Goal: an elastic constant C12 of 70.3 GPa, within 5.0 GPa, among 12 crystals that contain hafnium. The elastic constant C12 comes from PET-OMat-S calculations in UPET, one candidate at a time. The following table shows the mean nearest-neighbour distance of the candidates, as obtained in earlier calculations.

\begin{tabular}{lr}
\hline
candidate & mean nearest-neighbour distance (Å) \\
\hline
ZrHfN2 (R3m) & 2.1224 \\
HfCrN2 (P4/mmm) & 2.1819 \\
Zr3Hf2In (P-6m2) & 3.1381 \\
HfFe4Mo (P6\_3mc) & 2.5103 \\
Zr2HfWO8 (P-4m2) & 2.1121 \\
ZrHf3CN3 (R3m) & 2.2675 \\
HfMoCN (R3m) & 2.2038 \\
HfCdBi2 (R-3m) & 3.2350 \\
HfTa3C4 (Pm-3m) & 2.2573 \\
Zr2Hf2NbN5 (R-3m) & 2.2477 \\
HfCrWN3 (P3m1) & 2.1410 \\
ZrHfTi2Cr8 (P3m1) & 2.5687 \\
\hline
\end{tabular}

For crystals that contain hafnium, earlier results suggest that a larger mean nearest-neighbour distance mostly goes with a lower elastic constant C12, and the choice of candidates follows this.

Starting with HfCdBi2, the elastic constant C12 is 53.6 GPa. The result is below the target. I turn to a crystal with a smaller mean nearest-neighbour distance, Zr3Hf2In (3.1381 Å), which gives 67.5 GPa. This is the crystal that was looked for, so the search ends here.